# Matching a wanted maximum zone-centre phonon frequency without LO shift within a set of crystals that contain arsenic

Among 13 crystals that contain arsenic, a crystal with a maximum zone-centre phonon frequency without LO shift of 358.91 cm⁻¹, within 10.00 cm⁻¹, is sought. The candidates are calculated individually with PET-OMAD-S in UPET. Known values of mean atomic mass for the candidates are listed in the following table.

| candidate | mean atomic mass (u) |
|---|---|
| Al3SbAs2 (Cm) | 58.8 |
| AlSb2As3 (P3m1) | 82.5 |
| InPd2As (Pmn2_1) | 100.6 |
| CaMgZn4As4 (P2/m) | 62.6 |
| Ga4InSb3As2 (R3m) | 90.9 |
| SrMg2AsP (P4mm) | 48.4 |
| Al4SbAs2P (Pm) | 51.3 |
| Al4As3P (P-43m) | 45.5 |
| Cs2CuAsBr6 (P4/mmm) | 88.4 |
| BaAgAs (P-6m2) | 106.7 |
| AlIn2SbAs2 (Imm2) | 88.0 |
| In7Sb4As3 (Cm) | 108.3 |
| GaIn2AsN2 (Imm2) | 67.0 |

Previous calculations on crystals that contain arsenic show that a lower maximum zone-centre phonon frequency without LO shift is mostly found together with a higher mean atomic mass. The next candidate is chosen with this in mind.

For the first candidate, SrMg2AsP, the maximum zone-centre phonon frequency without LO shift comes out as 387.38 cm⁻¹. The value lies above the target. Moving to a higher mean atomic mass, the next choice is Al4SbAs2P (mean atomic mass: 51.3 u), with the result 410.77 cm⁻¹. The value for Al4SbAs2P runs counter to the rule of thumb, moving away from the target. Mean atomic mass is therefore not the sole guide, and further candidates are considered. Being too high, the last result points to a higher mean atomic mass. CaMgZn4As4, with 62.6 u, is calculated next and gives 237.41 cm⁻¹. A straight line through the last two results puts the target at a mean atomic mass of about 54.7 u. Of the remaining candidates, Al3SbAs2 comes closest (58.8 u), and it gives 360.50 cm⁻¹. This is the crystal that was sought, and the search ends here.